Adjusting the pressure to set the lattice parameter a of Au (fcc)

The question here is at which pressure the lattice parameter a of Au (fcc) reaches 4.025 Å, within 0.004 Å. We answer it with PBE+D3(BJ) calculations in GPAW. For this question the available settings are 0, 4, 8, 12 and 16 GPa. Intermediate values cannot be run.

At 16 GPa, the first calculation gives 4.015 Å. The result so far is too low, and pressure usually shortens the lattice parameters. On that basis the search continues with 12 GPa, which returns 4.037 Å. Settings 12 GPa and 16 GPa bracket the target of 4.025 Å, but neither result lies within the tolerance, and there is no available setting between them. The best we can report is 16 GPa, which gave 4.015 Å. Linear interpolation between the two places the target at about 14.2 GPa.